Using AM05 in SIESTA 5.4.2, the Young's modulus was calculated for one candidate at a time, to find which of 10 crystals of three elements reaches 101 GPa, within 6 GPa.

Previous calculations already provide the mean nearest-neighbour distance for all candidates. They are collected in the table.

```
candidate	structure	mean nearest-neighbour distance (Å)
Ga2CdS4	I-4	2.34
PbClF	P4/nmm	2.73
BAsO4	I-4	1.52
SrCu2S2	I4/mmm	2.53
Hg3SeS2	Imm2	2.55
GaBN2	P-4m2	1.71
Na2Cd3Te4	P-43m	2.89
Y3InN	Pm-3m	2.59
K4HI3	Pm-3m	3.49
ZrSF2	P4/mmm	2.18
```

The choice is guided by earlier results for crystals of three elements. In these, crystals with a larger mean nearest-neighbour distance mostly have a lower Young's modulus.

First in line is Na2Cd3Te4. Its Young's modulus is 23 GPa.

Below the target, so the search turns to a smaller mean nearest-neighbour distance. For Hg3SeS2, with a mean nearest-neighbour distance of 2.55 Å, the result is 53 GPa.

A linear estimate from the last two results points to a mean nearest-neighbour distance near 2.01 Å. The closest remaining candidate is ZrSF2, at 2.18 Å, which yields 104 GPa.

This crystal meets the target of 101 GPa and is the one we wanted. The search took three runs.